The target here is a mean nearest-neighbour distance of 2.698 Å for Mg2Si (antifluorite), accepted within 0.001 Å. Runs at different values of the thickness of a film with (111) faces are calculated with r2SCAN+rVV10 in VASP until one meets it. The set of settings for which runs can be carried out is fixed to 3.7, 7.3, 11 and 14.6 Å.

The first run, at 14.6 Å, gives 2.710 Å. With the first run at the edge of the available settings already too high, the search can only continue in one direction. It proceeds to 11 Å, where the result is 2.702 Å.

The change was in the right direction but too small. Moving further, to 7.3 Å, gives 2.698 Å. This value matches 2.698 Å within the tolerance, which ends the search.